We search 10 sheets that contain hafnium for an ionisation energy of 6.70 eV, within 0.03 eV, and calculate the ionisation energy for one candidate at a time with r2SCAN+D3(BJ) in VASP 6.6.1. Earlier calculations give the band gap of each candidate, as listed below.

<table>
<tr><th>candidate</th><th>form</th><th>band gap (eV)</th></tr>
<tr><td>ZrHfS4</td><td>single layer</td><td>1.544</td></tr>
<tr><td>ZrHf3Se8</td><td>single layer</td><td>0.915</td></tr>
<tr><td>HfS3</td><td>single layer</td><td>1.475</td></tr>
<tr><td>ZrHf4S10</td><td>2 layers</td><td>1.514</td></tr>
<tr><td>Hf3SnSe2S6</td><td>2 layers</td><td>0.281</td></tr>
<tr><td>HfTeS</td><td>single layer</td><td>0.232</td></tr>
<tr><td>HfS2</td><td>4 layers</td><td>1.543</td></tr>
<tr><td>HfSeS</td><td>5 layers</td><td>0.932</td></tr>
<tr><td>ZrHf2Se6</td><td>single layer</td><td>0.907</td></tr>
<tr><td>Hf3SeS5</td><td>2 layers</td><td>1.447</td></tr>
</table>

Earlier results for sheets that contain hafnium show that those with a larger band gap mostly have a higher ionisation energy. I use this to guide the choice.

We start with Hf3SnSe2S6, whose ionisation energy comes out at 6.57 eV. Because the result is too low, we move to a larger band gap and choose ZrHf2Se6 (0.907 eV). Its result is 5.92 eV. Instead of approaching the target, the result for ZrHf2Se6 moves away from it. So the band gap is only part of the picture, and we carry on. With the result below the target, we turn to a larger band gap. The candidate ZrHfS4 has a band gap of 1.544 eV and gives 6.74 eV. From a linear estimate based on the last two results, we expect the target near a band gap of 1.513 eV. The nearest remaining candidate is ZrHf4S10, at 1.514 eV, which yields 6.70 eV. The result falls within the tolerance, so this is the crystal the search is after.